### Finding the crystal among crystals with the hcp structure with the wanted linear thermal expansion coefficient at 300 K

The aim here is to find, among 13 crystals with the hcp structure, one with a linear thermal expansion coefficient at 300 K of 6.15 ×10⁻⁶/K to within 0.50 ×10⁻⁶/K. Each candidate gets its own PBEsol calculation in Quantum ESPRESSO, one after the other.

From previous calculations we know the Debye temperature for every candidate. Here they are:

| candidate | elastic Debye temperature (K) |
|---|---|
| Ir | 369 |
| Sc | 381 |
| Sr | 137 |
| Zr | 257 |
| Re | 405 |
| Be | 1493 |
| Pd | 264 |
| Ti | 403 |
| Ru | 583 |
| Os | 484 |
| Ag | 240 |
| Tc | 502 |
| Au | 167 |

Among crystals with the hcp structure, a higher Debye temperature has mostly gone with a smaller linear thermal expansion coefficient at 300 K in earlier results, so that is our guide here. Our first calculation, for Au, gives 14.62 ×10⁻⁶/K. The value is too high, so we went for Ru, which has a higher Debye temperature of 583 K. It gives 5.78 ×10⁻⁶/K. This is the one we were looking for, found after two runs.